At which biaxial strain in the (001) plane does the maximum zone-centre phonon frequency without LO shift of MgCu2 (cubic Laves) reach 316.7 cm⁻¹, within 1.0 cm⁻¹? We answer this with PBEsol calculations in VASP. Only a fixed set of settings can be used. These are -2, -1, 0, +1 and +2 %.

The first run, at +1 %, gives 307.8 cm⁻¹.

This is too low. One run does not show which way to go, so we try -1 %. It gives 320.8 cm⁻¹.

Fit a straight line to the last two points. It predicts the target at about -0.4 %. So we try 0 %, which gives 314.4 cm⁻¹.

There is no setting between -1 % and 0 %. The target, 316.7 cm⁻¹, falls between their results, but neither is close enough. The best we can do is 0 %, which gives 314.4 cm⁻¹. If the value changed linearly between the two, it would reach the target at about -0.4 %.

The runs are summed up in the table that follows. They appear in the order in which they were made.

```
strain (%)  max. phonon at Γ, no LO shift (cm⁻¹)
1                                          307.8
-1                                         320.8
0                                          314.4
```